The target is a mean nearest-neighbour distance of 1.749 Å for GaB5As2N4 (P3m1), to within 0.001 Å. The setting varied is pressure, and each run uses rev-vdW-DF2 in VASP 6.6.1. Of all possible settings, only 0, 2, 4 and 8 GPa are covered by calculations.

Starting at 8 GPa yields 1.736 Å. The value so far is too low. Since pressure usually brings the atoms closer together, the next setting is 2 GPa, on the side this points to. It gives 1.749 Å. That result meets the target of 1.749 Å within the tolerance, so no further runs are needed.